Calculations with SevenNet-l3i5, performed in SevenNet, are used to determine the biaxial strain in the (0001) plane at which AlIn3O6 (R3) attains a strain normal to the plane of -1.37 %, within 0.10 %. Runs are restricted to the settings -1.6, -0.8, +0.8 and +1.6 %.

The search begins at -0.8 %, where the result is 0.72 %. At this stage the result was too high. It is known that a crystal that is stretched in a plane usually gets thinner across it. Accordingly, the search moved to +0.8 %, where the calculated value was -0.69 %. A linear estimate from the last two runs places the target near +1.57 %. The closest available setting is +1.6 %, which gives -1.36 %. This satisfies the tolerance. In total the search comprised three runs.